This search looks for a transverse speed of sound of 4.23 km/s, within 0.10 km/s, among 14 crystals of space group Immm. Each candidate is calculated in turn, using MACE-MPA-0 in MACE 0.3.16. Below is the volume per atom for each candidate. These values come from earlier calculations.

```
candidate   volume per atom (Å³)
Sc3SN2                      13.3
Co2Ni2Rh                    11.8
Zr2AlSi2                    17.0
In3Au                       25.3
SiGeSn2O8                   10.7
SnPb2TeSe2                  31.1
LuAl2N3                     10.2
Fe3Pt2                      13.7
GaIn2N3                     11.9
PdRh2                       14.5
Ti3CN2                       9.7
Cu2Ru                       12.7
Ca4CdO5                     14.0
Ca2MgS3                     21.5
```

Earlier results for crystals of space group Immm show that those with a larger volume per atom mostly have a lower transverse speed of sound. This guides the choice.

We start with Cu2Ru. It gives 2.39 km/s. The result is below the target. Next is LuAl2N3, whose volume per atom is smaller, at 10.2 Å³. It gives 4.17 km/s. The target is met by LuAl2N3, with 4.17 km/s, after two runs.